This search aims to find which of 10 crystals that contain oxygen reaches an effective electron mass of 0.16 mₑ, to within 0.03 mₑ. The calculations use BEEF-vdW in VASP, one crystal after another. Each candidate's minimum direct gap has been calculated before, and those values are collected below.

\begin{tabular}{lrr}
\hline
candidate & structure & minimum direct gap (eV) \\
\hline
ZnSnO3 & R3c & 1.13 \\
ScTaSn2O6 & Fm-3m & 2.03 \\
LuSbO4 & I4\_1/a & 2.22 \\
HfGe2SnO8 & I-4 & 2.14 \\
CaBiAsO6 & P312 & 1.68 \\
Ca2NbAlO6 & Fm-3m & 3.04 \\
Y2TaN3O & Immm & 0.36 \\
Sr2PbO4 & I4/mmm & 1.51 \\
CO2 & Pbcn & 6.39 \\
LuNbO4 & I4\_1/a & 3.82 \\
\hline
\end{tabular}

In earlier calculations on crystals that contain oxygen, a larger minimum direct gap has mostly been accompanied by a larger effective electron mass, which gives the search a sensible direction.

The search starts with Ca2NbAlO6, which gives 0.94 mₑ.

That is too high, so the next candidate should have a smaller minimum direct gap: ZnSnO3, with 1.13 eV. It gives 0.17 mₑ.

With that, the target of 0.16 mₑ is met within the tolerance, and the search has found its crystal after two runs.